## Matching a target lattice parameter a in FeNiB2 (Pmn2_1) by varying the share of Ni replaced by Pd

The share of Ni replaced by Pd is sought at which the lattice parameter a of FeNiB2 (Pmn2_1) reaches 3.1166 Å, within 0.0080 Å. This is answered by calculations with PBE in the unnamed plane-wave code. The runs are limited to 0, 25, 75 and 100 %.

At 75 %, a first value of 3.1401 Å is obtained. The value is too high. Which way to go cannot be told from one run. A second run at 100 % gives 3.1534 Å. A straight line through the last two runs reaches the target at about 31 %. The nearest available setting is 25 %. It gives 3.0986 Å. The target of 3.1166 Å is bracketed by 25 % and 75 %. These settings are neighbours, so nothing lies between them. Neither result is within the tolerance. 25 % gives the closest value, 3.0986 Å. The estimate from a straight line between the two is about 47 %.